### Target net spin moment per atom: a search among films that contain platinum

Which of the 10 films that contain platinum has a net spin moment per atom of 0.59 μB, to within 0.04 μB? The net spin moment per atom is calculated for one candidate at a time with LDA in SIESTA 5.4.2. The mean nearest-neighbour distance of each candidate is known from earlier calculations and is listed below.

```json
[
  {"candidate": "Ni3AuPt(100)", "crystal structure": "–", "film": "8 Å, Au at the surface", "mean nearest-neighbour distance (Å)": 2.4620},
  {"candidate": "MnPtSb(110)", "crystal structure": "half-Heusler", "film": "4.4 Å", "mean nearest-neighbour distance (Å)": 2.5111},
  {"candidate": "Ni3Cu2Pt(11-20)", "crystal structure": "–", "film": "7 Å, Pt at the surface", "mean nearest-neighbour distance (Å)": 2.4104},
  {"candidate": "CrPtSbP(10-10)", "crystal structure": "–", "film": "7 Å, P at the surface", "mean nearest-neighbour distance (Å)": 2.5424},
  {"candidate": "CrPtSbAs(10-10)", "crystal structure": "–", "film": "7 Å, As at the surface", "mean nearest-neighbour distance (Å)": 2.6087},
  {"candidate": "CrPtBiSb(10-10)", "crystal structure": "–", "film": "7 Å, Bi at the surface", "mean nearest-neighbour distance (Å)": 2.7036},
  {"candidate": "Ni3Pt2(100)", "crystal structure": "–", "film": "8 Å, Pt at the surface", "mean nearest-neighbour distance (Å)": 2.4764},
  {"candidate": "Ni3PdPt(100)", "crystal structure": "–", "film": "8 Å, Pd at the surface", "mean nearest-neighbour distance (Å)": 2.4421},
  {"candidate": "Fe2PdPt(110)", "crystal structure": "Pmmm", "film": "8.7 Å", "mean nearest-neighbour distance (Å)": 2.5681},
  {"candidate": "CrPtSb2(10-10)", "crystal structure": "–", "film": "7 Å, Sb at the surface", "mean nearest-neighbour distance (Å)": 2.6881}
]
```

Among films that contain platinum, a larger mean nearest-neighbour distance has mostly gone with a larger net spin moment per atom in earlier results. The search uses this to decide which candidate to try.

The search starts with Ni3Cu2Pt(11-20). Its net spin moment per atom comes out at 0.31 μB.

Too low. The next choice is Ni3Pt2(100), whose mean nearest-neighbour distance of 2.4764 Å is larger, and it yields 0.58 μB.

This is the crystal the search was looking for, so it ends here.